This search asks which of 11 crystals that contain zirconium has a band gap of 2.156 eV, within 0.100 eV. We calculate the band gap with PBEsol in the unnamed code, one candidate at a time. From earlier calculations, the formation energy of every candidate is known:

| candidate | structure | formation energy (eV/atom) |
|---|---|---|
| ZrHfCd2O6 | Fm-3m | −2.183 |
| Zr2HfTiSe8 | I-42m | −1.027 |
| Zr3HfMn8 | P3m1 | −0.247 |
| Zr2HfTiO8 | C222 | −3.383 |
| ZrTiO4 | P2_1/c | −3.261 |
| ZrHf2N | Cmmm | −1.023 |
| ZrTiPb2O6 | P2_1/c | −2.435 |
| ZrSnO4 | Cmmm | −2.586 |
| Ba3Zr2HfO9 | P-3m1 | −3.397 |
| ZrAl6W | P4/mmm | −0.308 |
| ZrPbBi2O6 | Pmm2 | −1.678 |

This trend holds for crystals that contain zirconium in earlier results: as the formation energy gets higher, the band gap mostly gets smaller. It guides which candidate comes next. First, we calculate ZrPbBi2O6 and obtain 0.832 eV. That is too low, so the next candidate has a lower formation energy: ZrTiO4, at −3.261 eV/atom. It gives 2.184 eV. That matches the target of 2.156 eV within the tolerance, and the search ends after two runs.